**A screen of films that contain cobalt by net spin moment per atom**

Here the question is which of 11 films that contain cobalt gives a net spin moment per atom of 0.08 μB. A deviation of 0.02 μB is allowed. The net spin moment per atom is calculated candidate by candidate, using LDA in VASP. The structures came from an earlier relaxation. That relaxation used PBEsol.

The table below shows the density of states near the Fermi level for each candidate. These values come from earlier calculations.

<table>
<tr><th>candidate</th><th>crystal structure</th><th>film</th><th>DOS within 0.2 eV of the Fermi level (states/eV per atom)</th></tr>
<tr><td>Co2C(100)</td><td>Pnnm</td><td>6.5 Å</td><td>1.1</td></tr>
<tr><td>CoPt3(111)</td><td>–</td><td>11 Å, Co at the surface</td><td>1.5</td></tr>
<tr><td>AlCoCuW(110)</td><td>P4mm</td><td>7.9 Å</td><td>0.9</td></tr>
<tr><td>CoSi(110)</td><td>CsCl type</td><td>11.7 Å</td><td>0.8</td></tr>
<tr><td>Al2Co(11-20)</td><td>CdI2 type</td><td>4.1 Å</td><td>1.0</td></tr>
<tr><td>CoCu2(001)</td><td>I4/mmm</td><td>16.5 Å</td><td>0.9</td></tr>
<tr><td>MnCoSi(100)</td><td>Pnma</td><td>11.2 Å</td><td>0.9</td></tr>
<tr><td>CaCo2As2(101)</td><td>I4/mmm</td><td>3.7 Å</td><td>0.8</td></tr>
<tr><td>Al2CoAg(110)</td><td>P4/mmm</td><td>6.0 Å</td><td>0.8</td></tr>
<tr><td>AlCoNiRu(110)</td><td>F-43m</td><td>8.1 Å</td><td>1.4</td></tr>
<tr><td>CoCuAg2(110)</td><td>P4mm</td><td>7.7 Å</td><td>0.9</td></tr>
</table>

Earlier results cover films that contain cobalt. In them, the net spin moment per atom is mostly larger where the density of states near the Fermi level is higher. This helps decide which candidate to try.

The first candidate is CoPt3(111). Its net spin moment per atom comes out at 0.67 μB. This lies above the target. A lower density of states near the Fermi level should help. Co2C(100) is taken next, with a density of states near the Fermi level of 1.1 states/eV per atom. The result is 0.25 μB. The value is too high. The next crystal, Al2Co(11-20), has a lower density of states near the Fermi level: 1.0 states/eV per atom. It gives 0.27 μB. This step went the wrong way. Al2Co(11-20) was chosen for its density of states near the Fermi level, but the result moved away. The density of states near the Fermi level alone does not decide. The search continues. Since the value is above the target, a crystal with a lower density of states near the Fermi level is chosen next. This is AlCoCuW(110) (0.9 states/eV per atom), which gives 0.08 μB. The value lies within the tolerance. The crystal we wanted has been found.